# Selecting by estimated Vickers hardness from a set of crystals that contain antimony

Among 12 crystals that contain antimony, one with an estimated Vickers hardness of 3.6 GPa, within 0.1 GPa, is to be found. Candidates are calculated one by one with PET-OMat-S in UPET. The table below lists the mean nearest-neighbour distance for each candidate, taken from earlier calculations.

| candidate | structure | mean nearest-neighbour distance (Å) |
|---|---|---|
| Al4SbAs2P | Amm2 | 2.464 |
| GaIn2Sb2As | I-4m2 | 2.707 |
| AlIn2Sb3 | Imm2 | 2.757 |
| GaIn2SbAs2 | I-4m2 | 2.647 |
| In8SbAs2P5 | R3m | 2.609 |
| Al3SbAsP | Cm | 2.462 |
| AlIn2SbP2 | Imm2 | 2.556 |
| Al5Ga3In2Sb10 | Pm | 2.709 |
| AlGa3SbAs3 | R3m | 2.525 |
| In6Sb5P | Pmm2 | 2.778 |
| Ga8SbP7 | Cm | 2.394 |
| Al2Ga3Sb3P2 | Cm | 2.487 |

For crystals that contain antimony, earlier results suggest that the estimated Vickers hardness tends to be lower when the mean nearest-neighbour distance is larger. We let this guide the search. A calculation for Al3SbAsP comes first and yields 5.6 GPa. Too high. We therefore choose GaIn2Sb2As, whose mean nearest-neighbour distance is larger (2.707 Å), and find 3.3 GPa. The linear estimate from the last two results is a mean nearest-neighbour distance of about 2.675 Å. We take GaIn2SbAs2, whose mean nearest-neighbour distance of 2.647 Å is nearest, and obtain 3.5 GPa. The result fits the target of 3.6 GPa, so this is the crystal we wanted. In all, the search took three runs.